The task is to find which of 9 crystals of space group P-6m2 that contain tellurium has a volume per atom of 24.3 Å³, to within 0.4 Å³. The volume per atom is calculated for one candidate at a time with PBE in VASP. For guidance, the mean atomic mass of each candidate, already known, is tabulated below.

```
candidate  mean atomic mass (u)
ScInTeSe                     92
TiSn2Te3                    111
Be3Te                        39
Bi4Te3                      174
Sb2Te4O                     110
Te                          128
Be7Te                        24
MgTe5                       110
Zn2BeTeS2                    55
```

For crystals of space group P-6m2 that contain tellurium, previous results indicate that the volume per atom is mostly larger where the mean atomic mass is higher. The choice of the next candidate follows this trend. We began with Te, which gives 32.0 Å³. Being too high, this points towards a lower mean atomic mass. The candidate ScInTeSe, with a mean atomic mass of 92 u, gives 28.9 Å³. The last two results, joined by a straight line, point to a mean atomic mass of about 39 u. Be3Te, with 39 u, is the closest remaining candidate and gives 22.5 Å³. The straight line through the two latest results meets the target at a mean atomic mass of about 54 u. Among the remaining crystals Zn2BeTeS2, with 55 u, is closest, and its result is 25.6 Å³. Search closed after four runs. On the results to date and the rule used to guide the search, the required crystal should have a mean atomic mass between 39 u and 55 u. None of the candidates not yet tried falls within that range. The nearest result was that of Zn2BeTeS2, at 25.6 Å³.